Looking through crystals that contain tungsten for a given minimum direct gap

Among 13 crystals that contain tungsten, which one reaches a minimum direct gap of 1.95 eV within 0.05 eV? The minimum direct gap is calculated for a single candidate at a time, using rev-vdW-DF2 in Quantum ESPRESSO 7.5. The table below lists the known mean atomic mass of each candidate.

| candidate | mean atomic mass (u) |
|---|---|
| WMoTeSe3 (P-3m1) | 107.38 |
| WMo3Se8 (P-6m2) | 91.95 |
| W3MoTe2Se6 (Pm) | 114.71 |
| WMoO6 (P2_1/m) | 46.97 |
| WMo3O8 (Pmm2) | 49.97 |
| WTeSe (P3m1) | 130.14 |
| W2SeS3 (Pm) | 90.47 |
| WMoS4 (Cm) | 68.01 |
| WBr2O2 (Pmma) | 75.13 |
| WSe2 (P6_3/mmc) | 113.93 |
| W2TeSe3 (Pmn2_1) | 122.03 |
| WMo3O12 (Cm) | 41.48 |
| W4Te5Se3 (Pm) | 134.19 |

Previous results for crystals that contain tungsten point to a simple trend, in which those with a higher mean atomic mass mostly have a smaller minimum direct gap. The choice of candidates follows this trend.

W4Te5Se3 goes first, with a minimum direct gap of 0.87 eV. That is too low, so next comes a crystal with a lower mean atomic mass: WBr2O2, whose mean atomic mass is 75.13 u. It gives 0.73 eV. The result for WBr2O2 moved away from the target, against the rule of thumb, so the mean atomic mass is not all that counts. We carry on with the search. To bring the result up, we choose WMo3O12, whose mean atomic mass is lower at 41.48 u. The calculation gives 2.47 eV. A linear estimate from the last two results places the target near a mean atomic mass of 51.54 u. The closest remaining candidate is WMo3O8, at 49.97 u, which gives 1.37 eV. A straight line through the last two results puts the target at a mean atomic mass of about 45.49 u. Of the candidates left, WMoO6 comes nearest (46.97 u), and it gives 1.97 eV. So this is the crystal in question, and no further candidates need to be checked.